The density of SiPbO3 (cubic perovskite) as a function of biaxial strain in the (001) plane

The aim was to find the biaxial strain in the (001) plane at which SiPbO3 (cubic perovskite) has a density of 9.369 g/cm³, to within 0.020 g/cm³, using PBEsol calculations in the unnamed code. The available runs are restricted to -4.5, -3, -1.5 and 0 %, and intermediate settings were not computed.

A first calculation at 0 % yields 9.248 g/cm³. It is known that stretching a crystal usually lowers its density. As the value so far is too low, the search turned to −3 %, where the result was 9.464 g/cm³.

From a straight line through the two latest points, the target should lie at about −1.7 %. The closest setting, −1.5 %, gives 9.359 g/cm³. The target, 9.369 g/cm³, is thus reached within the tolerance after three runs, and the search ends.